Which of the crystals of space group P-3m1 has the wanted formation energy

Using PBE in SIESTA 5.4.2, we calculate the formation energy of 11 crystals of space group P-3m1 one by one until one reaches -0.40 eV/atom, within 0.05 eV/atom.

Values of the mean nearest-neighbour distance for all candidates, known from earlier calculations, are given here.

```json
[
  {"candidate": "Co2NiSi3", "mean nearest-neighbour distance (Å)": 2.41},
  {"candidate": "ZnPtSn2", "mean nearest-neighbour distance (Å)": 2.70},
  {"candidate": "Ti4Nb2CN", "mean nearest-neighbour distance (Å)": 2.32},
  {"candidate": "AlGaHg2O4", "mean nearest-neighbour distance (Å)": 2.09},
  {"candidate": "TiMo3N4", "mean nearest-neighbour distance (Å)": 2.17},
  {"candidate": "HfMo3N4", "mean nearest-neighbour distance (Å)": 2.20},
  {"candidate": "Al2SnPbO6", "mean nearest-neighbour distance (Å)": 1.97},
  {"candidate": "TiTa2C3", "mean nearest-neighbour distance (Å)": 2.21},
  {"candidate": "CsAu3O2", "mean nearest-neighbour distance (Å)": 2.36},
  {"candidate": "In2AgSn", "mean nearest-neighbour distance (Å)": 3.11},
  {"candidate": "TaNb2C3", "mean nearest-neighbour distance (Å)": 2.24}
]
```

Earlier data on crystals of space group P-3m1 show a tendency that helps here. Those with a larger mean nearest-neighbour distance mostly also have a higher formation energy, and the next candidate is chosen accordingly. The search starts with ZnPtSn2, which gives -0.30 eV/atom. That is too high, so the next candidate has a smaller mean nearest-neighbour distance: Co2NiSi3, with 2.41 Å. It gives -0.37 eV/atom. This crystal is the one that was looked for, so the search ends here.